### A crystal with the wanted Debye temperature among crystals that contain germanium

Target: a Debye temperature of 455.2 K, within 9.0 K, for one of 12 crystals that contain germanium. Calculations are done one at a time with PBE in CP2K. Known mean nearest-neighbour distance values for the candidates, from earlier calculations:

| candidate | mean nearest-neighbour distance (Å) |
|---|---|
| GeSn2C (P3m1) | 2.381 |
| GeSnO4 (I-4m2) | 1.958 |
| Ge4Te3S (Pm-3m) | 2.957 |
| Si2GeSn (Fmm2) | 2.477 |
| Si3Ge5 (P-43m) | 2.440 |
| CsGeI2Cl (Pmmm) | 3.097 |
| SiGe2Pb (F-43m) | 2.538 |
| SiGeO4 (I-4m2) | 1.810 |
| Ge3Se2S (P-3m1) | 2.781 |
| Hf2GeSn (R3m) | 2.800 |
| GeO2 (P3_221) | 1.773 |
| SiGe2 (Pmn2_1) | 2.438 |

Earlier results for crystals that contain germanium show that those with a larger mean nearest-neighbour distance mostly have a lower Debye temperature. This guides the choice.

The first calculation, for SiGe2, gives 408.2 K.

To bring the value up, GeSn2C is chosen (mean nearest-neighbour distance 2.381 Å, smaller). Result: 284.0 K.

The result for GeSn2C moved away from the target, against the rule of thumb. So the mean nearest-neighbour distance is not all that counts. To bring the value up, GeSnO4 is chosen (mean nearest-neighbour distance 1.958 Å, smaller). Result: 452.6 K.

It meets the target of 455.2 K. This is the crystal sought.